This search looks among 9 crystals of space group P3_121 for one whose longitudinal speed of sound is 3.935 km/s within 0.200 km/s, calculating candidates one by one with MACE-MPA-0 in MACE. Values of the mean nearest-neighbour distance from earlier calculations are available for all candidates and appear in the table that follows.

```
candidate  mean nearest-neighbour distance (Å)
CdTe                                      2.90
GaSbO4                                    1.86
SiO2                                      1.63
HgO                                       2.07
InNO4                                     1.52
NiPO4                                     1.60
CaLi2SiO4                                 1.82
GeO2                                      1.76
GaBiO4                                    1.90
```

Earlier results for crystals of space group P3_121 show that those with a larger mean nearest-neighbour distance mostly have a lower longitudinal speed of sound, and this guided the choice of candidates. Starting with GaSbO4, the calculated longitudinal speed of sound is 3.062 km/s. The value falls short of the target, so the next candidate has a smaller mean nearest-neighbour distance. This is NiPO4, with 1.60 Å, and it gives 4.061 km/s. Since this result lies within the tolerance, the crystal is the one sought, and no further candidates were needed.